Selection of crystals that contain oxygen with a given volume per atom

We search 11 crystals that contain oxygen for a volume per atom of 12.293 Å³, within 0.200 Å³, calculating one candidate at a time with r2SCAN in VASP. The following table lists the mean atomic mass of each candidate, which is already available.

| candidate | mean atomic mass (u) |
|---|---|
| NbFePb2O6 (P4/mmm) | 65.91 |
| NaCrO2 (R-3m) | 26.75 |
| Sc2HfGeO7 (Cm) | 41.18 |
| Sr3Zr2HfO9 (P4/mmm) | 51.19 |
| La2NiHgO6 (R-3) | 63.31 |
| Li2Mn3GaO8 (R-3m) | 26.89 |
| ScGaO3 (Pnma) | 32.54 |
| LaLu2AlO6 (R3) | 61.18 |
| LaTiNO2 (I2_12_12_1) | 46.56 |
| LaScAu2O4 (C2/m) | 80.23 |
| BPO4 (P3_121) | 17.63 |

The choice is guided by earlier results for crystals that contain oxygen, in which a higher mean atomic mass mostly coincides with a larger volume per atom.

For the first candidate, LaLu2AlO6, the volume per atom comes out as 13.141 Å³. This lies above the target. With its lower mean atomic mass of 46.56 u, LaTiNO2 is calculated next and gives 12.307 Å³. This crystal satisfies the tolerance and is the one looked for, and the search concludes after two runs.